This section searches 11 crystals that contain chlorine for an electronic permittivity of 3.2, with a tolerance of 0.1. The electronic permittivity of each candidate is computed in turn with the unnamed code at the r2SCAN+D3(BJ) level.

Earlier calculations provide the band gap for all candidates, as listed below.

```
candidate     structure  band gap (eV)
BaClF            P4/nmm           5.93
CdCl2              R-3m           4.16
AgCl        zinc blende           1.62
SrClF            P4/nmm           6.49
Ag4Br3Cl          P-43m           1.53
AsCl5            P2_1/c           1.84
LaScBr4Cl2           Pm           2.67
NbCl5            P2_1/c           2.41
LaBr2Cl              Pm           3.75
CaClF            P4/nmm           6.28
ScBr2Cl              Pm           2.78
```

For crystals that contain chlorine, earlier results indicate that the electronic permittivity is mostly lower when the band gap is larger. This rule guided the next choice.

The first candidate is ScBr2Cl, with an electronic permittivity of 3.5.

The value is above the target, and CdCl2, with a larger band gap of 4.16 eV, is tried next. It gives 3.3.

This crystal is therefore the one that was looked for.